## On the thickness of a film with (100) faces at which AlGa4N5 (I-4) attains a set surface energy

The search concerns AlGa4N5 (I-4): which thickness of a film with (100) faces gives a surface energy of 3.488 J/m², within 0.002 J/m²? It is carried out with PBEsol in Quantum ESPRESSO 7.5. No settings other than 3.5, 7.1, 10.6 and 14.1 Å are available for runs.

First, 7.1 Å is tried, giving 3.482 J/m².

This is too low. With one run, the direction is not yet known, so a second run is made at 10.6 Å, giving 3.488 J/m². The target is reached within the tolerance, and the search is stopped.